Searching crystals that contain sulfur for a target bulk modulus

Which of 15 crystals that contain sulfur has a bulk modulus of 71.15 GPa, to within 2.00 GPa? We calculate the bulk modulus one candidate at a time with PBE in VASP. From earlier calculations, the candidates have the following volumes per atom.

| candidate | structure | volume per atom (Å³) |
|---|---|---|
| TiTl2As2S6 | P-3 | 25.5 |
| K5PS4Cl2 | Amm2 | 32.1 |
| BeHgS2 | P4/mmm | 17.9 |
| Zn2Cd2TeS3 | P3m1 | 25.3 |
| Be2TeS | P-4m2 | 18.4 |
| CdS2 | Pa-3 | 21.9 |
| Zn5CdSeS5 | P3m1 | 21.7 |
| ZnCd3Te2SeS | Pmm2 | 30.2 |
| Li2S | P6_3/mmc | 14.2 |
| NbAg3S4 | P-43m | 28.2 |
| CaSn3Se2S2 | P4/mmm | 26.0 |
| Rb2K2Se3S3 | Cm | 32.5 |
| CaLu2S4 | spinel | 26.0 |
| ZnCdHg2S4 | P-42m | 24.9 |
| Mg4CdS5 | R3m | 23.6 |

Earlier results for crystals that contain sulfur show that those with a larger volume per atom mostly have a lower bulk modulus. This guides the choice of candidates. We start with Rb2K2Se3S3, which gives 12.84 GPa. This is too low, so we go to a crystal with a smaller volume per atom: BeHgS2, whose volume per atom is 17.9 Å³. It gives 82.80 GPa. From the last two results, a linear estimate suggests a volume per atom of about 20.3 Å³. We take Zn5CdSeS5, the nearest remaining crystal at 21.7 Å³, and get 63.29 GPa. Since the value is too low, we move to Be2TeS, which has a smaller volume per atom (18.4 Å³). The result is 70.29 GPa. This crystal meets the target of 71.15 GPa, so the search stops after four runs.